## Finding the share of As replaced by Sb that gives GaAs (zinc blende) a chosen density

For GaAs (zinc blende), we look for the share of As replaced by Sb at which the density comes to 5.293 g/cm³, within 0.010 g/cm³. Each run is a calculation with PET-OMat-S in UPET 0.3.1. Calculations are available only at the following settings: 0, 25, 50, 75 and 100 %.

We start at 50 % and obtain 5.193 g/cm³. This is too low, and a single run does not show which way to go. So a second run is made at 100 %. It gives 5.296 g/cm³. The result lies within the tolerance, so no further runs are needed. Interpolated between the runs, the value would equal 5.293 g/cm³ at about 98.5 %.